We want the mean nearest-neighbour distance of PtSnS4 (P2/m) at 2.423 Å, within 0.001 Å, and need the pressure that gets us there. Method: PBE+D3(BJ), program: the unnamed code. The available settings are limited to 0, 1, 2 and 4 GPa, and the answer must be sought among these.

The first run, at 0 GPa, gives 2.430 Å. With the value too high and knowing that pressure usually brings the atoms closer together, we step over to 1 GPa. That run gives 2.426 Å. Going by a linear estimate, about 1.8 GPa. The nearest setting is 2 GPa, giving 2.423 Å. That matches 2.423 Å within the tolerance. Search finished.